Among 11 crystals that contain arsenic, one with a band gap of 1.513 eV, within 0.070 eV, is sought. Each candidate gets its own PBE calculation in ABINIT. Structures were relaxed beforehand with PBEsol.

Each candidate is listed with its mean atomic mass, which is already known.

| candidate | structure | mean atomic mass (u) |
|---|---|---|
| Al2GaAsP2 | I-4m2 | 43.43 |
| Ga2AsP | Cm | 61.34 |
| Al2AsP | P3m1 | 39.96 |
| In4AsP2N | P-42m | 76.27 |
| Al3As2P | I-4m2 | 43.63 |
| Al3Ga3As4P2 | Cm | 54.31 |
| AlIn3As3N | P3m1 | 76.28 |
| Ca6As2TeC | P4/mmm | 52.99 |
| Sr6Li2SbAsO12 | R-3 | 42.19 |
| VAs | NiAs type | 62.93 |
| GaIn2As2P | P3m1 | 80.03 |

Among crystals that contain arsenic, a higher mean atomic mass has mostly gone with a smaller band gap in earlier results, so that guides which candidate to try.

In4AsP2N is calculated first and gives 0.000 eV.

To raise the result, the next crystal has a lower mean atomic mass: Ca6As2TeC, at 52.99 u. Its calculation gives 0.000 eV.

Since the value is too low, Al2AsP is tried next for its lower mean atomic mass of 39.96 u. It gives 1.703 eV.

Following a straight line through the last two results, a mean atomic mass of about 41.41 u should fit. Sr6Li2SbAsO12, with 42.19 u, is the nearest remaining and gives 3.207 eV.

Sr6Li2SbAsO12 breaks the rule of thumb: its result lies further from the target. The mean atomic mass does not settle everything, and the search continues. Since the value is too high, Al3As2P is tried next for its higher mean atomic mass of 43.63 u. It gives 1.455 eV.

This is the crystal sought, and the search ends.